We want to find the biaxial strain in the (001) plane at which the in-plane stress of Ni2SiGe (P2_1/m) reaches 2.72 GPa, within 0.60 GPa. To answer this, we run PBEsol calculations in VASP. Calculations can be run only at the settings -2, -1, +1 and +2 %.

We start with -1 % and obtain -2.94 GPa. We know that more stretching needs more tensile stress. With the current value too low, this points to +1 % as the next setting, and the run there gives 2.73 GPa. This value is close enough to the target, so the search is finished.